## Screening crystals of space group P2/m for a crystal with a given Debye temperature

We search 9 crystals of space group P2/m for a Debye temperature of 257.97 K, within 20.00 K, running SevenNet-0 in SevenNet for one candidate at a time. We start from the mean nearest-neighbour distance of each candidate, known from earlier calculations:

| candidate | mean nearest-neighbour distance (Å) |
|---|---|
| Cu2AgPt | 2.68 |
| TiTa7 | 2.84 |
| FeCo3Ni4 | 2.47 |
| In6CoCu2Au3 | 2.72 |
| NbW3 | 2.74 |
| Mg3CdO4 | 2.17 |
| Mg3ZnO4 | 2.12 |
| Mg3HgO4 | 2.18 |
| HfTiTa2N4 | 2.18 |

Among crystals of space group P2/m, a larger mean nearest-neighbour distance has mostly gone with a lower Debye temperature in earlier results, and this guides which candidate we try.

First up is In6CoCu2Au3, which gives 150.71 K.

That's too low, so next is a crystal with a smaller mean nearest-neighbour distance: FeCo3Ni4, at 2.47 Å. It gives 385.94 K.

A straight line through the last two results puts the target at a mean nearest-neighbour distance of about 2.61 Å. Of the remaining candidates, Cu2AgPt comes closest, with 2.68 Å, and gives 256.83 K.

This is the crystal we were looking for, so the search ends here.